Target mean nearest-neighbour distance of ZrGeO4 (Cmmm): determination of the required strain along [100] under uniaxial stress

For ZrGeO4 (Cmmm), the strain along [100] under uniaxial stress giving a mean nearest-neighbour distance of 1.956 Å within 0.001 Å is located with PET-OMAD-S calculations in UPET 0.3.1. Results can be obtained at 0, +1, +2 and +3 % and at no intermediate or additional settings.

At +1 %, a value of 1.947 Å is obtained. It is known that stretching a crystal usually moves its atoms apart. With the current value too low, +3 % was therefore chosen next, and 1.964 Å was obtained. From a straight line through the last two results, the target is expected at about +2.1 %. The run at +2 %, the nearest possible, gives 1.956 Å. The target of 1.956 Å is thus met within the tolerance, and the search is concluded after three runs.